Calculations with PBEsol in VASP 6.6.1 show at which share of Cl replaced by Br the density of KCl (CsCl type) comes to 2.4 g/cm³, within 0.1 g/cm³. The calculations can be done at 0, 25, 50, 75 and 100 % only.

First, a run at 50 %. It gives 2.8 g/cm³.

This lies above the target. To learn which way to go, a second run follows at 0 %. It yields 2.4 g/cm³. This meets the target of 2.4 g/cm³ within the tolerance. The search ends after two runs.